The problem is to find the strain along [010] under uniaxial stress at which the minimum direct gap of Pt8SeS7 (P1) reaches 9.341 eV, within 0.005 eV. Calculations with Hartree-Fock in VASP 6.6.1 are used to answer it. The structures on which these results rest had been relaxed with HSE06 beforehand. The search is restricted to the settings at which runs can be performed, namely -0.8, 0, +0.8 and +1.6 %.

A first calculation at 0 % gives a value of 9.379 eV.

This is too high. With a single run the direction is not yet known, so a second run is made at -0.8 %. It gives 9.402 eV.

A straight line through the last two runs reaches the target at about +1.32 %. The nearest available setting is +1.6 %, which gives 9.297 eV.

From a linear estimate based on the last two runs, the target should be reached at about +0.59 %. The run at +0.8 %, the nearest possible setting, gives 9.340 eV.

This agrees with the target within the tolerance, and the search concludes.